The aim here is a volume per atom of 40.91 Å³ for BaTe (rock salt), to within 0.10 Å³, by adjusting the biaxial strain in the (110) plane. Each trial is a calculation with PBEsol in Quantum ESPRESSO. It helps to keep in mind that the calculations cover just -2, -1, 0, +1 and +2 %, and nothing beyond these settings.

The first run, at 0 %, gives 41.94 Å³. The value so far is too high. Since stretching a crystal usually gives it more volume, the next setting to try is -2 %, on the side this points to. It gives 40.91 Å³. The target of 40.91 Å³ has now been reached closely enough, and the search finishes after two runs.